The transverse strain of RbTlBi2O4 (C2) as a function of strain along [100] under uniaxial stress

The aim is the strain along [100] under uniaxial stress that brings the transverse strain of RbTlBi2O4 (C2) to 0.72 % within 0.10 %. The calculations use PBE in GPAW 26.7.0. Calculations are available only at -2, -1, +1 and +2 %.

We begin at -2 %, which gives 1.00 %. It is known that a crystal that is stretched in one direction usually shrinks across it. As the result was too high, the search moved to +1 % and obtained -0.49 %. A straight line through the last two runs reaches the target at about -1.4 %. The nearest available setting, -1 %, gives 0.49 %. The target of 0.72 % lies between the results for -2 % and -1 %, which are neighbouring settings, but neither is within the tolerance. The closer one is -1 %, with 0.49 %. Linear interpolation between the two reaches the target at about -1.5 %.